This search covers 14 aluminium-doped crystals that contain mercury. It seeks a substitution energy of 0.75 eV (tolerance 0.10 eV) and calculates it with MACE-MPA-0 in MACE 0.3.16 for one candidate at a time. Earlier calculations give the following distance to the site's neighbours for the candidates.

```
candidate      crystal structure                      defect  mean distance to neighbours (Å)
CaHg                   CsCl type  Al-doped, cell of 32 atoms                           3.2793
Cd3HgS4                     Amm2  Al-doped, cell of 32 atoms                           2.3020
Cd3Hg3Te4Se2                  Cm  Al-doped, cell of 24 atoms                           2.6951
Cd3HgSeS3                    R3m  Al-doped, cell of 32 atoms                           2.3590
KHgAs                   P6_3/mmc  Al-doped, cell of 24 atoms                           2.5031
GaHg2PtPb2                  R-3m  Al-doped, cell of 24 atoms                           2.9062
CaHgGeSe3                    P-6  Al-doped, cell of 36 atoms                           2.3105
HgZnTe2                   P6_3mc  Al-doped, cell of 32 atoms                           2.7212
HgTe                      P3_221  Al-doped, cell of 24 atoms                           2.6610
Zn3Hg3Te2Se3S               P31m  Al-doped, cell of 36 atoms                           2.5419
Zn2CdHgS4                   P3m1  Al-doped, cell of 32 atoms                           2.3286
Mg5Hg3                  P6_3/mcm  Al-doped, cell of 32 atoms                           3.0391
MgHgS2                     P-4m2  Al-doped, cell of 32 atoms                           2.3029
CdHgS2                       R3m  Al-doped, cell of 28 atoms                           2.3007
```

Earlier results show a pattern for aluminium-doped crystals that contain mercury. Those with a larger distance to the site's neighbours mostly also have a higher substitution energy, which guides the next pick.

For Al-doped Cd3Hg3Te4Se2, the first candidate, the result is −0.29 eV. To bring the value up, Al-doped GaHg2PtPb2 follows, whose distance to the site's neighbours of 2.9062 Å is larger. Result: 0.19 eV. Joining the last two results by a straight line points to a distance to the site's neighbours of about 3.1525 Å. Among the rest, Al-doped Mg5Hg3, at 3.0391 Å, is closest. Its result is 0.70 eV. This crystal is the one looked for, found after three runs.